At which biaxial strain in the (110) plane does the density of La3In (Cu3Au type) come to 6.69 g/cm³, within 0.02 g/cm³? We answer this with calculations using MACE-MPA-0 in MACE. Runs are possible only at -2, -1, 0, +1 and +2 %, and the search therefore stays within this set.

Starting at 0 %, we find 6.75 g/cm³. The current value is too high. Since stretching a crystal usually lowers its density, the search moves to +2 %, which gives 6.56 g/cm³. Drawing a straight line through the last two results, we expect the target at about +0.6 %. The run at +1 %, the nearest setting, yields 6.65 g/cm³. The search ends without a match. Settings 0 % and +1 % sit next to each other and their results enclose 6.69 g/cm³, yet both miss the tolerance. The nearer one is +1 % at 6.65 g/cm³. Interpolating linearly between them gives roughly +0.6 %.